### A target minimum direct gap among crystals that contain cadmium

Using r2SCAN in VASP 6.6.1, we calculate the minimum direct gap of 16 crystals that contain cadmium one at a time until one lies within 0.1 eV of 2.5 eV. Structure relaxation was done separately, with PBEsol, before these runs. The mean atomic mass of every candidate is already known and is listed below.

```
candidate     structure  mean atomic mass (u)
ZnCdSn2O6            R3                 51.12
CdHgSeS            Pmm2                106.01
MgZnCd2Te4         P3m1                103.11
SrCdF4           P4/mmm                 46.00
Cd2Si2Sb3P           C2                 84.66
CdHgS2            P-4m2                 94.28
RbYCdN2            P222                 62.96
CdFe2O4        I4_1/amd                 41.16
ZnCd4Se2S3         Imm2                 76.91
ZnCdSe2             R3m                 83.93
Mg2ZnCdS4          P3m1                 44.33
MgCdTe2             R3m                 97.98
Cd2HgTe2Se         P3m1                126.60
Sc2AlGaCd2O8         Pm                 38.53
CdSiH2O4             Pm                 25.81
Cd3SeS2            C2/m                 80.05
```

For crystals that contain cadmium, earlier results link a higher mean atomic mass to a smaller minimum direct gap in most cases. The choice of candidates follows this rule.

First we calculate CdHgSeS: the minimum direct gap is 0.4 eV. The value is too low. ZnCdSn2O6, with a lower mean atomic mass of 51.12 u, comes next and gives 2.0 eV. The last two results, joined by a straight line, point to a mean atomic mass near 33.97 u. Running Sc2AlGaCd2O8, whose mean atomic mass of 38.53 u is the nearest among those left, gives 2.5 eV. This is the crystal the search was looking for.